**The biaxial strain in the (0001) plane at which Ni3Pb2S2 (R-3m) attains a prescribed density**

The aim is to determine the biaxial strain in the (0001) plane at which the density of Ni3Pb2S2 (R-3m) reaches 8.449 g/cm³ to within 0.020 g/cm³. The question is addressed through calculations with r2SCAN in GPAW 26.7.0. Runs were possible at -1.5, 0, +1.5 and +3 % only, and the discussion below is confined to these settings.

The first calculation, at 0 %, gives 8.757 g/cm³. At +1.5 %, the calculation gives 8.603 g/cm³. This setting was selected because the preceding value was too high and because stretching a crystal usually lowers its density. A linear estimate based on the last two runs places the target near +3.0 %. The closest setting that can be used is +3 %, and there the result is 8.441 g/cm³. This lies within the tolerance, and the search therefore ends after three runs.